We want the pressure at which the volume per atom of C (diamond) comes to 5.51 Å³, give or take 0.01 Å³, and we are finding it with PET-OMAD-S in UPET. Only 0, 4, 8 and 12 GPa are open to us as settings for the runs.

The first run, at 0 GPa, gives 5.61 Å³. So far the result is too high. Since pressure lowers the volume per atom, we moved to 4 GPa next, and that gave 5.56 Å³. From the last two points, a straight line hits the target at roughly 8.0 GPa. The closest setting on offer is 8 GPa, with a result of 5.51 Å³. This is close enough to the target of 5.51 Å³, and we stop after three runs.